Finding the share of Si replaced by Sn that gives Si (diamond) a chosen lattice parameter a

The task: find the share of Si replaced by Sn at which the lattice parameter a of Si (diamond) comes to 5.71 Å, within 0.05 Å. The runs use PBEsol in VASP 6.6.1. We may pick from 0, 25, 50, 75 and 100 %. No other setting can be run.

At 0 %, the first run gives 5.44 Å.

At the end of the range, the first run gave a value that is too low. That leaves settings on one side only. Next is 25 %, which gives 5.71 Å.

Close enough. The target of 5.71 Å is reached, and the search ends after two runs.